A minimum direct gap of 1.174 eV, within 0.100 eV, is the target. The 9 candidates are films with (010) faces, and each is calculated individually with r2SCAN in the unnamed plane-wave code. The mean nearest-neighbour distance of each candidate is known from earlier calculations. The following table lists these values.

| candidate | crystal structure | film | mean nearest-neighbour distance (Å) |
|---|---|---|---|
| Mg2CdSe3(010) | Cc | 12.7 Å | 2.55 |
| YSc2In2N5(010) | Imm2 | 4.6 Å | 2.24 |
| Si2N2O(010) | Cmc2_1 | 11.0 Å | 1.65 |
| AlBN2(010) | Pmc2_1 | 5.0 Å | 1.58 |
| YGaIn2N4(010) | Cm | 3.6 Å | 1.95 |
| AlGaAsP(010) | Cm | 5.9 Å | 2.36 |
| SrW2O6(010) | C2/m | 8.8 Å | 1.92 |
| ZnCd2Hg2S5(010) | Cm | 4.1 Å | 2.38 |
| Al2SiGeO7(010) | Cm | 7.8 Å | 1.71 |

For films with (010) faces, earlier results link mean nearest-neighbour distance and minimum direct gap. Those with a larger mean nearest-neighbour distance mostly have a smaller minimum direct gap. This relation guides the choice.

The first candidate is AlBN2(010). Its minimum direct gap comes out as 3.320 eV. Since the result lies above the target, a crystal with a larger mean nearest-neighbour distance is taken next: YSc2In2N5(010), at 2.24 Å, which gives 1.362 eV. A straight line through the last two results puts the target at a mean nearest-neighbour distance of about 2.30 Å. Of the crystals left, AlGaAsP(010) comes nearest (2.36 Å) and gives 0.704 eV. The search ended after three runs without a match. The results so far and the rule that guided the search place the wanted crystal at a mean nearest-neighbour distance between 2.24 Å and 2.36 Å. None of the untried candidates has a mean nearest-neighbour distance in that interval. The closest result was that of YSc2In2N5(010), at 1.362 eV.